Using MACE-MPA-0 in MACE 0.3.16, we calculate the transverse speed of sound of 13 crystals of space group P3m1 one after the other until one reaches 1.6 km/s within 0.1 km/s.

The starting point is the mean nearest-neighbour distance of each candidate, which earlier calculations supply as follows.

```
candidate     mean nearest-neighbour distance (Å)
Cd3HgSeS3                                    2.60
CaTiSO2                                      2.14
MgCu3O4                                      1.96
ZrHfNb2N4                                    2.24
Cd6TeSe3S2                                   2.66
HfTa3Al2C2                                   2.36
Si3GeSn2                                     2.45
NbSiC2                                       1.98
MgZnCd2Se2S2                                 2.49
AlIn2Bi3                                     2.86
TiAlN2                                       1.93
MgZnCd2S4                                    2.45
AlRhRu                                       2.58
```

The choice of the next candidate follows a trend seen in earlier results for crystals of space group P3m1: a larger mean nearest-neighbour distance mostly comes with a lower transverse speed of sound.

1. For MgCu3O4, our first candidate, the calculation yields 2.1 km/s.
2. Since the result exceeds the target, the next candidate has a larger mean nearest-neighbour distance. We take CaTiSO2 (2.14 Å) and find 3.3 km/s.
3. Here CaTiSO2 departs from the expected trend and moves away from the target, so more than the mean nearest-neighbour distance matters. The search continues. Since the result exceeds the target, the next candidate has a larger mean nearest-neighbour distance. We take Cd6TeSe3S2 (2.66 Å) and find 1.6 km/s.

This is the crystal the search looks for, and the search ends after three runs.